## Finding the strain along [110] under uniaxial stress that gives WO3 (P4/nmm) a target maximum zone-centre phonon frequency without LO shift

The aim is to find the strain along [110] under uniaxial stress at which WO3 (P4/nmm) has a maximum zone-centre phonon frequency without LO shift of 999.95 cm⁻¹ (tolerance 2.00 cm⁻¹). Calculations were run with PET-MAD-S 1.6 in UPET 0.3.1. The available settings are limited to 0, +1, +2 and +3 %.

Run 1 is at 0 % and gives 1018.57 cm⁻¹. The first run used a setting at one end of the available range, and its value was too high. Only settings on one side therefore remain, and the next is +1 %, which gives 999.19 cm⁻¹. As this is close enough to the target of 999.95 cm⁻¹, no further runs were needed.